**Finding the pressure at which TiO2 (P4_2/mnm) reaches a set mean nearest-neighbour distance**

Using Buckingham in LAMMPS, I search for the pressure that gives TiO2 (P4_2/mnm) a mean nearest-neighbour distance of 1.9163 Å, with a tolerance of 0.0020 Å. Calculations can be run at 0, 3, 6 and 12 GPa, but not at values in between or beyond these.

My first run is at 0 GPa and gives 1.9271 Å.

The value so far is too high. Since pressure usually brings the atoms closer together, I moved to 6 GPa, which gave 1.9089 Å.

A straight line through the last two runs reaches the target at about 3.6 GPa. The nearest available setting is 3 GPa, which gives 1.9176 Å.

The search is complete after three runs, as the result falls within the tolerance.